Matching a desired band gap within crystals that contain yttrium

Which of 13 crystals that contain yttrium has a band gap of 4.220 eV, within 0.200 eV? To answer this, the band gap is calculated candidate by candidate at the PBEsol level using GPAW 26.7.0.

The candidates are listed below together with their formation energy, as obtained in earlier calculations.

```
candidate,formation energy (eV/atom)
YTaO4 (P2_1),-3.28
Y2GaInO6 (P-6m2),-2.71
Y2InPdPb4 (P4/mmm),-0.44
YCu2SiGe (I4mm),-0.61
Y3AlIn2N6 (P3m1),-0.95
YHSe (P-6m2),-1.54
YIn3As2Br6 (Fmmm),-0.72
YAgSO (R3m),-1.76
YScAlN3 (Imm2),-1.56
LaLu2YO6 (Pmn2_1),-3.54
YTaSiGe (Pc),-0.54
Y2O3 (Ia-3),-3.68
Y2Se2S (P-6m2),-1.71
```

For crystals that contain yttrium, earlier data suggest that the band gap is mostly smaller where the formation energy is higher, which is used to direct the search. We begin with Y2InPdPb4, for which the band gap is 0.000 eV. The result is below the target, so LaLu2YO6, with a lower formation energy of -3.54 eV/atom, is calculated next and gives 4.412 eV. Agreement with 4.220 eV is achieved within the tolerance, identifying this crystal as the one sought.